Setting the biaxial strain in the (110) plane to reach a wanted density for CsScBr2Cl (P4/mmm)

The task: find the biaxial strain in the (110) plane at which CsScBr2Cl (P4/mmm) has a density of 4.197 g/cm³, give or take 0.005 g/cm³. Each trial is a PBEsol calculation run in Quantum ESPRESSO. Keep in mind that results can be obtained for 0, +0.75, +1.5 and +2.25 % only, so those are the settings we can check.

We start at 0 %. The result is 4.268 g/cm³. The current value is too high, and stretching a crystal usually lowers its density. Both together point to +0.75 % as the next setting. Running it gives 4.232 g/cm³. A straight line through the last two runs reaches the target at about +1.48 %. The nearest available setting is +1.5 %, and it gives 4.195 g/cm³. That is within the tolerance of the target, so no further runs are needed.